### Finding the strain along [11-20] under uniaxial stress that gives GaIn3TeSe3 (P3m1) the wanted volume per atom

This entry searches for the strain along [11-20] under uniaxial stress at which the volume per atom of GaIn3TeSe3 (P3m1) is 29.62 Å³, allowing 0.02 Å³. PBE+D3(BJ) calculations in VASP supply the values. The calculations can be set up at -1, 0, +1 and +2 %, and at no other settings.

I start at 0 %, which gives 29.45 Å³. So far the result is too low. It is known that stretching a crystal usually gives it more volume. That points to +2 % as the next setting, and it gives 29.70 Å³.

Linearly, the last two runs point to about +1.4 %. The run at +1 %, as close as the settings allow, gives 29.58 Å³. Result: no suitable setting. +1 % and +2 % are adjacent, and the target of 29.62 Å³ falls between their values, though neither is within the tolerance. Of the two, +1 % is closer, giving 29.58 Å³. Linear interpolation suggests the target would be met at about +1.3 %.